Which of 12 crystals that contain tellurium has a density of states near the Fermi level of 0.21 states/eV per atom, within 0.02 states/eV per atom? To answer this, we calculated the density of states near the Fermi level of the candidates one at a time, with LDA in GPAW with local orbitals. The geometries entering these calculations come from an earlier relaxation with rev-vdW-DF2. The table below gives the mean atomic mass of each candidate, which was known before the search began.

```
candidate,structure,mean atomic mass (u)
Cd4TeSe2S,Pmm2,96
Cd4Te2SeS,Pm,102
TiMoTe4,P-6m2,109
TaFeTe4,P-6m2,125
ReTe2,CdI2 type,147
TiTeS,P3m1,69
MoSnTe4,P-6m2,121
NbReTe4,P3m1,132
GaInGe2Te5,P3m1,108
PtTeS,P3m1,118
GaGe2SbTe5,P3m1,108
HgSnTeSe,R3m,131
```

Since earlier work on crystals that contain tellurium found that a higher mean atomic mass usually accompanies a higher density of states near the Fermi level, the candidates were chosen with this in mind.

For PtTeS, the first candidate, the density of states near the Fermi level turned out to be 0.41 states/eV per atom. This is too high, so we turned next to a crystal with a lower mean atomic mass, namely Cd4TeSe2S, whose mean atomic mass is 96 u. It gave 0.22 states/eV per atom. That matches the target of 0.21 states/eV per atom, and the search was complete.